We are looking for a crystal among 15 crystals of space group Pm-3m with an elastic constant C12 of 145.8 GPa, give or take 8.0 GPa. Each candidate is calculated in turn with SevenNet-l3i5 in SevenNet. Here is the mean nearest-neighbour distance of each candidate, taken from earlier calculations.

```
candidate  mean nearest-neighbour distance (Å)
LaB6                                    1.8583
Hf3CrN4                                 2.2348
Hf3TiN4                                 2.2405
La3SnO                                  2.7445
ZrHf3N4                                 2.2774
Sr3PbO                                  2.8264
InFe3C                                  2.0919
Sr3SnO                                  2.8059
Co4N                                    2.0174
Ca3SbN                                  2.6392
Ta4CN3                                  2.2149
YTi3N                                   2.3540
Ca3BiN                                  2.6626
Ca3AsN                                  2.5814
Nb4CN3                                  2.2314
```

Among crystals of space group Pm-3m, a larger mean nearest-neighbour distance has mostly gone together with a lower elastic constant C12 in earlier results, which helps guide the choice here.

1. We start with La3SnO, which gives 49.0 GPa.
2. That is too low, so we pick a crystal with a smaller mean nearest-neighbour distance next: YTi3N, whose mean nearest-neighbour distance is 2.3540 Å. It gives 78.9 GPa.
3. That is too low. The next candidate, Co4N, has a smaller mean nearest-neighbour distance (2.0174 Å) and gives 171.7 GPa.
4. From the last two results, a straight line suggests a mean nearest-neighbour distance of about 2.1113 Å. Among the remaining crystals, InFe3C with 2.0919 Å is closest. It gives 215.2 GPa.
5. InFe3C does not follow the rule of thumb: its result moved away from the target. So the mean nearest-neighbour distance is not everything, and we continue. To bring the value down, we choose a crystal with a larger mean nearest-neighbour distance, namely ZrHf3N4 (2.2774 Å). The result is 141.5 GPa.

The result falls inside the tolerance, so this crystal is the one we were after.